Finding a crystal with a set band gap among crystals that contain silicon

This search covers 12 crystals that contain silicon. It looks for a band gap of 2.43 eV, within 0.20 eV. Each run is a PBE0 calculation in Quantum ESPRESSO 7.5 for a single candidate. The geometries come from a prior relaxation with PBEsol. For each candidate, the mean atomic mass is already known. It is given below.

| candidate | mean atomic mass (u) |
|---|---|
| SiC5 (P3m1) | 15 |
| Si3N4 (P6_3/m) | 20 |
| TiSiC2 (P-4m2) | 25 |
| SiO2 (P6_222) | 20 |
| SiC (wurtzite) | 20 |
| SiO2 (P3_221) | 20 |
| TiSiC2 (P6_3mc) | 25 |
| ZrSiC2 (P6_3mc) | 36 |
| SiO2 (I4_1/amd) | 20 |
| SiO2 (P4_12_12) | 20 |
| SiO2 (P6_322) | 20 |
| HfSiC2 (P6_3mc) | 58 |

The choice of candidates relies on earlier results for crystals that contain silicon. There, the band gap mostly falls as the mean atomic mass rises. Those with a higher mean atomic mass mostly have a smaller band gap.

1. SiO2 (P6_322) is calculated first. It gives 8.01 eV.
2. Too high. The next pick is HfSiC2, whose mean atomic mass is higher, at 58 u. It gives 2.47 eV.

The tolerance is met. This crystal is the result of the search.